Finding the strain along [001] under uniaxial stress that gives Mg2Cd2Te3Se (Cm) the wanted transverse strain

The aim here is to find the strain along [001] under uniaxial stress at which Mg2Cd2Te3Se (Cm) has a transverse strain of 0.427 %, to within 0.050 %, using PBEsol in GPAW 26.7.0. Runs are only possible at the following settings: -1.6, -0.8, +0.8 and +1.6 %.

We start at -1.6 %, which gives 0.545 %. It is well established that a crystal that is stretched in one direction usually shrinks across it. With the current value too high, the sensible next choice is -0.8 %, and it yields 0.272 %. This search finds no suitable setting. The closest result is 0.545 %, from -1.6 %, and it belongs to the neighbouring pair -1.6 % and -0.8 %, whose results lie on either side of the target of 0.427 % without either being within the tolerance. A straight line between them reaches the target at roughly -1.25 %.